This search looks for the share of Sn replaced by Ti that brings the volume per atom of SnO2 (Pa-3) to 10.7 Å³. A deviation of up to 0.1 Å³ is accepted. All runs use PBE in VASP. Only the settings 0, 25, 50, 75 and 100 % were available for the runs.

We begin at 0 %. The result is 11.5 Å³. Since the first setting lies at one end of the range, a result that is too high leaves only one side open. The search moves to 25 %. This run gives 11.1 Å³. Fitting a straight line to the last two runs points to about 50 %. We take 50 % as the nearest option. The result is 10.7 Å³. This is close enough to the target value of 10.7 Å³. The search therefore ends.